### Determination of the biaxial strain in the (0001) plane at which Ga5In2As7 (R3m) attains a specified mean nearest-neighbour distance

The aim is a mean nearest-neighbour distance of 2.4798 Å (tolerance 0.0008 Å) for Ga5In2As7 (R3m), to be reached by adjusting the biaxial strain in the (0001) plane. All runs are carried out with UPET at the PET-OMAD-S level. The available settings are restricted to -1, 0, +1 and +2 %.

At 0 %, a value of 2.4752 Å is obtained. The current value being too low, the next setting is taken on the side indicated by the fact that stretching a crystal usually moves its atoms apart. At +1 %, 2.4801 Å is found.

The result agrees with the target, 2.4798 Å, to within the tolerance. The search is therefore stopped. Interpolation between the calculated points places exactly 2.4798 Å at roughly +0.94 %.